Which of the crystals that contain selenium has the wanted transverse speed of sound

Which of 8 crystals that contain selenium has a transverse speed of sound of 1.3 km/s, within 0.1 km/s? The transverse speed of sound is calculated with PET-MAD-S 1.6 in UPET, one candidate at a time. The following table shows the mean nearest-neighbour distance of each candidate. These values come from earlier calculations.

| candidate | mean nearest-neighbour distance (Å) |
|---|---|
| Mg2Ge2SeC2S (Fmm2) | 2.1252 |
| Hg4Te2SeS (Cm) | 2.6680 |
| ZnCdHg2SeS3 (Pmm2) | 2.4696 |
| CuSe (zinc blende) | 2.3524 |
| Ba2SeS3 (P1) | 2.5216 |
| W5Se8 (C2/m) | 2.5135 |
| Pb6Te5Se (P2/m) | 3.2150 |
| Ge4Te3SeS4 (R3m) | 2.5508 |

The choice of candidates draws on a trend seen in crystals that contain selenium. There, a larger mean nearest-neighbour distance mostly goes with a lower transverse speed of sound. Starting with ZnCdHg2SeS3, we get 1.7 km/s. The result is too high. The next pick is Hg4Te2SeS, with a larger mean nearest-neighbour distance of 2.6680 Å. It returns 1.3 km/s. This crystal matches 1.3 km/s closely enough. The search is over.